# Share of Ge replaced by C as a means of setting the maximum zone-centre vibration frequency of Ge (diamond)

This section determines the share of Ge replaced by C at which Ge (diamond) attains a maximum zone-centre vibration frequency of 290.65 cm⁻¹, within 50.00 cm⁻¹, using MACE-MPA-0 calculations carried out in MACE. Calculations are available at 0, 25, 50, 75 and 100 % and at no other settings.

The first run, at 50 %, gives 666.37 cm⁻¹. With only one value, and that one above the target, the direction of the next step is not yet known. A run at 25 % is therefore added, giving 478.16 cm⁻¹. A straight line through the last two runs reaches the target at about 0 %. The nearest available setting is 0 %, which gives 273.85 cm⁻¹. The target of 290.65 cm⁻¹ is thereby met within the tolerance, after three runs in all.

All runs described above are collected in the following table, in the order in which they were carried out.

| share replaced (%) | max. vibration at Γ (cm⁻¹) |
|---|---|
| 50 | 666.37 |
| 25 | 478.16 |
| 0 | 273.85 |